Control of volume per atom in Hf2Ta3C5 (R-3m) by pressure

Calculations with PBE in VASP are used to find the pressure that brings the volume per atom of Hf2Ta3C5 (R-3m) to 11.530 Å³ within 0.009 Å³. Only the following settings can be evaluated: 0, 1.5, 3 and 4.5 GPa.

An initial run is made at 0 GPa and gives 11.711 Å³. The value so far is too high. Since pressure lowers the volume per atom, the next run uses 1.5 GPa, which gives 11.651 Å³. From a straight line through the previous two points, the target should be reached at roughly 4.5 GPa. The next run, at 4.5 GPa, gives 11.536 Å³. This satisfies the tolerance, and the search is concluded.